We seek the thickness of a hydrogen-capped film with (111) faces at which the electron affinity of Si (diamond) reaches 4.04 eV within 0.02 eV, using calculations with LDA in GPAW. The calculations use structures previously relaxed with PBEsol. Calculations are available only at 6.3, 9.4, 12.6 and 15.7 Å.

The first run, at 9.4 Å, gives 3.90 eV. The value is too low. Since a single run gives no direction, a second run follows at 12.6 Å, giving 4.00 eV. Right direction, but not far enough. The next run, at 15.7 Å, gives 4.05 eV. This meets the target within tolerance, which ends the search.